Below, 10 point defects in crystals that contain scandium are examined one at a time until one has a defect formation energy within 0.3 eV of 8.0 eV. Each defect formation energy is calculated with PBE in VASP. Earlier calculations provide the outward shift of the neighbours for all candidates. They are collected here.

```
candidate  crystal structure                                               defect  mean outward shift of neighbours (Å)
Sc3AlInN5                 Cm            N vacancy (site 3 of 5), cell of 29 atoms                                  0.07
Sc5InN6                 Cmmm           Sc vacancy (site 3 of 3), cell of 23 atoms                                  0.14
ScZnInO4                Imma                  Zn-on-Sc antisite, cell of 28 atoms                                  0.01
ScInN2                  R-3m                         In vacancy, cell of 27 atoms                                  0.13
Sc4Se3S3                   –    Sc vacancy (site 1 of 2), sheet, cell of 19 atoms                                  0.22
ScInO3                   R32                  Sc-on-In antisite, cell of 40 atoms                                 -0.06
ScAs               rock salt                         As vacancy, cell of 31 atoms                                  0.06
ScAlN2                  R-3m                         Sc vacancy, cell of 27 atoms                                  0.09
Sc2AlInO6                 R3                         In vacancy, cell of 39 atoms                                  0.16
ScInAu2O4              P-3m1  O vacancy (next to 1 Au and 3 Sc), cell of 31 atoms                                 -0.20
```

Among point defects in crystals that contain scandium, a larger outward shift of the neighbours has mostly gone with a higher defect formation energy in earlier results. We use this to pick the next candidate. We start with the Sc vacancy in Sc5InN6. Its defect formation energy is 8.9 eV. The result lies above the target, so the search moves to a smaller outward shift of the neighbours. The Sc vacancy in ScAlN2, at 0.09 Å, gives 8.2 eV. This crystal is the one the search was for. It took two runs to find it.